At which strain along [0001] under uniaxial stress does the volume per atom of Ge3N4 (P6_3/m) reach 12.439 Å³, within 0.010 Å³? Calculations with r2SCAN in the unnamed plane-wave code answer this. Calculations are available only at -1.6, -0.8, 0, +0.8 and +1.6 %.

A first run at 0 % yields 12.328 Å³. So far the result is too low, and stretching a crystal usually gives it more volume. The search therefore continues with +0.8 %, giving 12.387 Å³. Through the last two results, a straight line meets the target at about +1.51 %, so the next run is at +1.6 %. It gives 12.445 Å³. This is within the tolerance, so the search ends after three runs.